**Selecting a crystal from crystals that contain silicon by its effective electron mass**

Which of 13 crystals that contain silicon has an effective electron mass of 0.302 mₑ, within 0.010 mₑ? To answer this, the effective electron mass was calculated one candidate at a time using PBE in SIESTA 5.4.2. The geometries were not relaxed as part of these calculations, but had been relaxed beforehand with PBEsol.

The following table summarises the minimum direct gap of each candidate as known from earlier calculations.

| candidate | minimum direct gap (eV) |
|---|---|
| Si7SnC8 (P3m1) | 2.51 |
| ZrSi2GeO8 (P3m1) | 4.09 |
| Hf2SiGeO8 (Cmmm) | 1.51 |
| SiGeSn2O8 (C2) | 2.68 |
| HfSiGePbO8 (Imm2) | 0.57 |
| HfSi2GeO8 (Pm) | 1.84 |
| Si5SnC6 (Cm) | 1.24 |
| LuYSi2O7 (C2) | 4.91 |
| SiGe5N8 (R-3m) | 2.18 |
| Si5Ge6Sn (P-4m2) | 0.39 |
| Zr2HfSiO8 (P-4m2) | 1.71 |
| Si9Ge (I-4m2) | 0.51 |
| ZrSiGeN4 (Pm) | 2.08 |

Since earlier results for crystals that contain silicon show that a larger minimum direct gap generally comes with a larger effective electron mass, this was used as a guide in the search.

The search begins with Zr2HfSiO8, for which the calculation gives 0.395 mₑ. Because the last result is too high, HfSiGePbO8 was taken next, as its minimum direct gap of 0.57 eV is smaller, and the calculation gives 0.209 mₑ. According to a straight line through the last two results, a minimum direct gap of about 1.14 eV should meet the target. The closest of the remaining crystals is Si5SnC6, with 1.24 eV, which gives 0.301 mₑ. As this falls within the allowed deviation from 0.302 mₑ, this crystal is the one that was sought, and the search stopped here.